**Finding the share of Te replaced by Se that gives CdTe (zinc blende) the wanted maximum zone-centre vibration frequency**

For CdTe (zinc blende), we search for the share of Te replaced by Se that gives a maximum zone-centre vibration frequency of 184.4 cm⁻¹ within 2.0 cm⁻¹, calculating each setting with PBEsol in VASP 6.6.1. Keep in mind that calculations are available only at 0, 25, 50, 75 and 100 %, so the answer has to be one of these settings.

We start at 75 % and obtain 177.4 cm⁻¹. Too low. To learn which direction helps, we make a second run at 100 % and obtain 183.5 cm⁻¹. The target is met within the tolerance, and the search is complete.